What we set out to find was the biaxial strain in the (10-10) plane that brought the in-plane stress of ZrBeSi (P6_3/mmc) to -2.62 GPa within 0.50 GPa, using revTPSS calculations in VASP. Only the settings -1.5, -0.75, +0.75 and +1.5 % are admissible for the calculations.

To begin with we ran at +0.75 %, and the result was 2.36 GPa. At this point the value was too high. We knew that more stretching needs more tensile stress, so we moved to -1.5 %, which gave -4.97 GPa. From the last two runs, a linear estimate gave about -0.78 %. We could not run exactly there, so we took -0.75 % and got -2.28 GPa. This was close enough to -2.62 GPa, so no further runs were needed.